Task: search 11 films that contain germanium for an ionisation energy of 4.4 eV within 0.1 eV, running PBEsol in GPAW for one candidate at a time. Start from band gap, known for each candidate from earlier calculations.

```json
[
  {"candidate": "GeO2(110)", "crystal structure": "I-42d", "film": "7.2 Å", "band gap (eV)": 2.197},
  {"candidate": "Ga2GeTe(110)", "crystal structure": "I-42d", "film": "8.4 Å", "band gap (eV)": 0.570},
  {"candidate": "Si3Ge(11-20)", "crystal structure": "P3m1", "film": "5.8 Å, H-capped", "band gap (eV)": 2.069},
  {"candidate": "SiGe3(100)", "crystal structure": "C2/m", "film": "19.5 Å, H-capped", "band gap (eV)": 0.553},
  {"candidate": "MgGeAs2(110)", "crystal structure": "I-42d", "film": "4.2 Å", "band gap (eV)": 1.089},
  {"candidate": "GeSe2(110)", "crystal structure": "I-42d", "film": "12.2 Å", "band gap (eV)": 1.422},
  {"candidate": "GeTe(100)", "crystal structure": "–", "film": "12 Å, Ge at the surface", "band gap (eV)": 0.451},
  {"candidate": "GeSiC2(100)", "crystal structure": "P-4m2", "film": "7.9 Å, H-capped", "band gap (eV)": 2.008},
  {"candidate": "Ge3Sn(11-20)", "crystal structure": "R3m", "film": "4.2 Å, H-capped", "band gap (eV)": 1.615},
  {"candidate": "GeSnSeS(110)", "crystal structure": "Pmc2_1", "film": "14.6 Å", "band gap (eV)": 0.722},
  {"candidate": "GeSnTe2(110)", "crystal structure": "P4/mmm", "film": "6.1 Å", "band gap (eV)": 0.346}
]
```

Use the trend found earlier for films that contain germanium: a larger band gap mostly means a higher ionisation energy.

1. Candidate 1 is Ga2GeTe(110), which gives 4.6 eV.
2. This is too high, so a crystal with a smaller band gap comes next: GeTe(100), with a band gap of 0.451 eV. It gives 4.2 eV.
3. The last two results, on a straight line, meet the target at a band gap of about 0.511 eV. Nearest among those left: SiGe3(100), 0.553 eV, giving 4.4 eV.

Its value matches 4.4 eV within the tolerance, so this is the crystal looked for.